The goal is to find, among 11 crystals of space group I-42d, a crystal whose band gap is 3.218 eV to within 0.100 eV. The band gap was computed with r2SCAN+D3(BJ) in GPAW, candidate by candidate. For the geometries, I used structures that had already been relaxed with PBEsol, a different method.

Here are the candidates with their known mean atomic mass:

| candidate | mean atomic mass (u) |
|---|---|
| LiGaTe2 | 83.0 |
| ZnGeP2 | 50.0 |
| Ge2SiN4 | 32.8 |
| GaCuTe2 | 97.1 |
| ZnGeN2 | 41.5 |
| CdSnAs2 | 95.2 |
| GaCuSe2 | 72.8 |
| LiAlTe2 | 72.3 |
| AlCuS2 | 38.7 |
| GaAgTe2 | 108.2 |
| MgSiN2 | 20.1 |

For crystals of space group I-42d, earlier results suggest that those with a higher mean atomic mass mostly have a smaller band gap. That helps narrow down which candidate to try. The first candidate is GaCuSe2, and its band gap comes out at 0.581 eV. Too low. Moving to a lower mean atomic mass, the next candidate is MgSiN2 (20.1 u), which gives 4.066 eV. A straight line through the last two results puts the target at a mean atomic mass of about 32.9 u. Of the candidates left, Ge2SiN4 is closest (32.8 u), and it gives 3.178 eV. This crystal fits 3.218 eV, which means the search is over after three runs.